At which pressure does the lattice parameter c of TaAlCu (Amm2) reach 8.9491 Å, within 0.0080 Å? We answer this with EAM calculations in LAMMPS. For this question, the workflow performs runs at 0, 2, 4 and 6 GPa and at no intermediate setting.

At 6 GPa, the first calculation yields 8.7985 Å. Because pressure usually shortens the lattice parameters, a result that is too low points to 2 GPa as the next setting. That run gives 8.8979 Å. The last two runs, joined by a straight line, point to roughly −0.1 GPa. At 0 GPa, the nearest available setting, the result is 8.9523 Å. The target of 8.9491 Å is met within the tolerance, so no further run is needed.